### Tuning the minimum direct gap of ZnCd2Cl6 (single layer) by biaxial strain in its plane

The aim is the biaxial strain in its plane at which ZnCd2Cl6 (single layer) has a minimum direct gap of 4.000 eV, within 0.007 eV. Runs with LDA in VASP 6.6.1 are used to find it. Runs are available only at 0, +1.2, +2.4 and +3.6 %.

The run at +2.4 % comes first and gives 3.979 eV. The value is below the target. To find the direction, a second run is made at 0 %, giving 4.044 eV. By a straight line through the two latest values, the target lies at about +1.6 %. At +1.2 %, the nearest setting, the result is 4.016 eV. Between the adjacent settings +1.2 % and +2.4 %, the result passes the target of 4.000 eV. Both values miss the tolerance. The best available is +1.2 %, giving 4.016 eV. Interpolating linearly, the target would be reached at about +1.7 %.